I ask which of 15 crystals of space group P-3m1 has an elastic constant C33 of 281.67 GPa, within 10.00 GPa, and calculate the elastic constant C33 for one candidate at a time with SevenNet-0 in SevenNet. The following table collects the volumes per atom of the candidates, taken from earlier calculations.

```
candidate   volume per atom (Å³)
Co2NiSn6                  20.395
AlCoCu2                   12.361
LuYO3                     13.286
NiAgSn2                   20.487
Na2FeCoO4                 10.903
Ba3HfTi2O9                13.670
YBiO3                     14.812
Ni2IrSi6                  14.099
TaNb2P3                   16.277
Pb3SeS2                   28.084
Hf2NbCN2                  11.779
HfMo3N4                   10.575
Bi2O3                     15.687
LaSc2TiO6                 13.537
SrPb2F6                   17.568
```

The choice is guided by a trend seen earlier for crystals of space group P-3m1. Where the volume per atom is larger, the elastic constant C33 is mostly lower.

I start with Co2NiSn6 and obtain 113.50 GPa.

To bring the value up I take Bi2O3, whose volume per atom of 15.687 Å³ is smaller. It yields 135.62 GPa.

The value falls short of the target. Next comes Hf2NbCN2, with a smaller volume per atom of 11.779 Å³, and it gives 390.66 GPa.

On a straight line through the last two results the target lies at a volume per atom of about 13.449 Å³, so I go to LaSc2TiO6, which comes nearest among the rest at 13.537 Å³. It yields 149.05 GPa.

Drawing a straight line through the two latest results, I expect the target at a volume per atom of roughly 12.572 Å³. Among those left, AlCoCu2, at 12.361 Å³, is nearest, and I obtain 278.09 GPa.

This crystal fits 281.67 GPa, and it ends the search after five runs.